**Finding the pressure that gives InN (wurtzite) the wanted longitudinal speed of sound**

The task is to find the pressure at which the longitudinal speed of sound of InN (wurtzite) reaches 5.528 km/s, within 0.009 km/s. We answer this with PBEsol calculations in Quantum ESPRESSO 7.5. The available settings are 0, 1.5, 3 and 6 GPa. Nothing in between can be computed.

The first setting is 3 GPa, which gives 5.570 km/s. Since the value is too high and one run gives no direction, we try 6 GPa next, which gives 5.656 km/s.

From the last two runs, a linear estimate puts the target at roughly 1.5 GPa. We run at 1.5 GPa, as close as we can get, and obtain 5.524 km/s. The result lies within the tolerance, which completes the search.